An effective electron mass of 0.135 mₑ, within 0.020 mₑ, is sought among 14 crystals of space group P6_3mc. For this purpose, the candidates are calculated individually with VASP at the rev-vdW-DF2 level. Values of minimum direct gap from earlier calculations are given below for all candidates.

\begin{tabular}{lr}
\hline
candidate & minimum direct gap (eV) \\
\hline
Ga4TeSe3 & 0.36 \\
Ga2TeSe & 0.34 \\
SnSeS & 0.83 \\
MoSeS & 1.55 \\
MoTeSe & 1.24 \\
GaInS2 & 0.87 \\
ZnPbSeS & 1.19 \\
SnS2 & 1.33 \\
WTeSe & 1.31 \\
WSeS & 1.68 \\
MgIn2S4 & 0.55 \\
PtS2 & 0.95 \\
BiTeCl & 1.16 \\
ZrS2 & 1.48 \\
\hline
\end{tabular}

Earlier results for crystals of space group P6_3mc show that those with a larger minimum direct gap mostly have a larger effective electron mass. This was used to guide the choice of candidates. A first calculation is performed for Ga4TeSe3 and yields an effective electron mass of 0.077 mₑ. Since the value is too low, the search moves to a larger minimum direct gap. For MgIn2S4, with 0.55 eV, 0.147 mₑ is obtained. This is within the tolerance of the target, 0.135 mₑ, and this crystal is therefore identified as the one sought. The search ended after two runs.